Which share of P replaced by As gives ZrP2S6 (P4_2/m) the wanted band gap

The band gap of ZrP2S6 (P4_2/m) depends on the share of P replaced by As. Which share of P replaced by As gives 2.29 eV, within 0.03 eV? HSE06@PBE calculations in GPAW 26.7.0 are used to find out. Before these calculations, all structures had been relaxed with PBE. Runs are available only at 0, 25, 50, 75 and 100 %.

Run 1 at 50 % gives 2.21 eV. The value is below the target. With one run the direction is not known, so the second run is at 100 %. Result: 1.77 eV. The value moved the wrong way. Going to the other side, at 25 %, gives 2.35 eV. No setting meets the target. The target of 2.29 eV lies between the results for 25 % and 50 %, but neither is within the tolerance. The closest is 25 %, with 2.35 eV. A straight line between the two results reaches 2.29 eV at about 36 %.